### Screening crystals of three elements by electronic permittivity

The target is an electronic permittivity of 5.287 with a tolerance of 0.100, among 11 crystals of three elements. Calculations use PBEsol in Quantum ESPRESSO 7.5, one candidate at a time. Earlier calculations give the minimum direct gap of each candidate:

```json
[
  {"candidate": "HfSi5N8 (F-43m)", "minimum direct gap (eV)": 3.37},
  {"candidate": "Ba2OsH6 (Fm-3m)", "minimum direct gap (eV)": 2.19},
  {"candidate": "Zn3SeS2 (P6_3mc)", "minimum direct gap (eV)": 1.56},
  {"candidate": "ZnGeN2 (I-42d)", "minimum direct gap (eV)": 1.61},
  {"candidate": "NaAsF6 (R-3)", "minimum direct gap (eV)": 5.12},
  {"candidate": "SnSiO4 (P2_1/c)", "minimum direct gap (eV)": 2.11},
  {"candidate": "KIO3 (R3m)", "minimum direct gap (eV)": 2.14},
  {"candidate": "CdHF (half-Heusler)", "minimum direct gap (eV)": 2.13},
  {"candidate": "SrSiO3 (cubic perovskite)", "minimum direct gap (eV)": 3.70},
  {"candidate": "K2TeCl6 (Fm-3m)", "minimum direct gap (eV)": 2.65},
  {"candidate": "CaSiN2 (I-42d)", "minimum direct gap (eV)": 4.18}
]
```

The choice follows a trend from earlier results for crystals of three elements: where the minimum direct gap is larger, the electronic permittivity is mostly lower.

We begin with KIO3. Its electronic permittivity comes out as 4.138. The last result is below the target, so Zn3SeS2 follows, whose minimum direct gap of 1.56 eV is smaller. It yields 6.443. A straight line through the last two results puts the target at a minimum direct gap of about 1.85 eV. Of the remaining candidates, ZnGeN2 comes nearest (1.61 eV) and gives 6.138. The last result is above the target, so CdHF follows, whose minimum direct gap of 2.13 eV is larger. It yields 5.293. With this result, the crystal fits the target of 5.287, and no further candidates are needed. The search took four runs.